Reaching a target density in TiV3O8 (P2/m) by varying the biaxial strain in the (001) plane

The task is to find the biaxial strain in the (001) plane that brings the density of TiV3O8 (P2/m) to 4.71 g/cm³, within 0.01 g/cm³. Each run is a PBEsol calculation in VASP. Only the settings -2.25, -1.5, -0.75 and 0 % are open to us.

At 0 %, the first run yields 4.62 g/cm³. So far the value is too low. We know that stretching a crystal usually lowers its density. The search therefore moves to −1.5 %. The result is 4.68 g/cm³. By a linear estimate, the target lies at about −2.25 %. The nearest setting available is −2.25 %, which yields 4.71 g/cm³. The target was 4.71 g/cm³. This result lies within the tolerance, so we stop after three runs.